The question here is the strain along [100] under uniaxial stress at which AlGa2N3 (Immm) attains a band gap of 2.451 eV, within 0.005 eV, and it is answered by calculations with HSE06@PBE in GPAW 26.7.0. The structures used here had been relaxed beforehand with PBEsol. Runs could be performed at -3, -2, -1 and 0 % and at no other settings.

Starting at -1 %, the value obtained is 2.483 eV.

The value exceeds the target, and with only one run the direction is unknown. A second run at 0 % gives 2.513 eV.

The last two runs, joined by a straight line, point to about -2.1 %. The closest available setting, -2 %, gives 2.449 eV.

The result falls within the tolerance, which concluded the search.